At what biaxial strain in the (100) plane does the volume per atom of Hf4Se7S (Cm) reach 23.292 Å³, to within 0.090 Å³? This is answered with a series of MACE-MPA-0+D3(BJ) calculations in MACE. The permitted settings are fixed at -2.4, -1.2, 0, +1.2 and +2.4 %, and no other values can be requested.

A first calculation at 0 % returns 23.579 Å³.

At this point the result is too high. It is known that stretching a crystal usually gives it more volume, so the search moves to -2.4 %, obtaining 22.683 Å³.

A straight line through the last two runs reaches the target at about -0.8 %. The nearest available setting is -1.2 %, which gives 23.122 Å³.

No setting meets the tolerance. The target of 23.292 Å³ lies between the results for the neighbouring settings -1.2 % and 0 %, but neither is close enough. The nearer is -1.2 %, at 23.122 Å³. A straight line between the two results reaches the target at about -0.8 %.